**Screening crystals that contain nitrogen for a target band gap**

Here we search 14 crystals that contain nitrogen for a band gap of 4.4 eV, allowing 0.1 eV either way. Every calculation is an HSE06 run in VASP 6.6.1, made for one candidate before moving on. It should be borne in mind that the atomic positions and cell shapes come from a prior relaxation with PBEsol.

The mean atomic mass of each candidate is already known and is given in the table below.

```
candidate,structure,mean atomic mass (u)
In2PN,P-4m2,68.66
ZrHfCrN3,P3m1,60.62
Pt2BrN,P-4m2,121.02
ZrSi5N8,F-43m,24.55
YScGa2N4,Pm,41.17
Sc2InN3,P3m1,41.13
Mg2SiSnN4,Ama2,31.43
Y3Sc2GaN6,P3m1,42.53
AlGa3SbN3,P3m1,49.99
ZrTiN2O,Cm,36.62
Zr3Hf3N8,R-3m,65.80
GdN,rock salt,85.63
MgHfN2,I4_1/amd,57.70
Sr3BiN,Pm-3m,97.17
```

For crystals that contain nitrogen, earlier results indicate that the band gap is mostly smaller where the mean atomic mass is higher. We let this steer the search.

We begin with Sr3BiN, and its band gap is found to be 0.9 eV.

Too low, so a lower mean atomic mass is wanted. We take Mg2SiSnN4 (31.43 u), which yields 2.1 eV.

The target has not been reached, and so the next choice is ZrSi5N8, with a lower mean atomic mass (24.55 u). This gives 4.5 eV.

That matches the target of 4.4 eV, so this crystal is the one sought.